Target: a minimum direct gap of 1.2 eV, within 0.1 eV. Candidates: 9 crystals of space group P-3m1. Method: LDA in FLEUR, one crystal per run. Before these calculations, all structures had been relaxed with r2SCAN+D3(BJ).

We already have the mean atomic mass for all candidates, as listed here.

```
candidate  mean atomic mass (u)
BTe                       69.20
BS                        21.44
SiH                       14.55
Al2TeSe                   65.13
GeSn3Se8                  88.38
GaInS2                    62.17
BSe                       44.89
WSeS                      98.29
HfPtS4                    83.64
```

Earlier results for crystals of space group P-3m1 show that those with a higher mean atomic mass mostly have a smaller minimum direct gap. We use this to guide the choice of the next candidate.

1. The calculation for BSe, our first candidate, returns 2.8 eV.
2. That is above the target, so the next candidate should have a higher mean atomic mass: GeSn3Se8, whose mean atomic mass is 88.38 u. It gives 0.3 eV.
3. The last two results, joined by a straight line, indicate a mean atomic mass of about 72.72 u. The next candidate is therefore BTe, whose mean atomic mass of 69.20 u is closest, and the calculation gives 2.5 eV.
4. A straight line through the last two results suggests a mean atomic mass near 80.53 u. HfPtS4, at 83.64 u, is the nearest remaining candidate and yields 1.2 eV.

This is close enough to the target, and the search among the candidates ends here after four runs.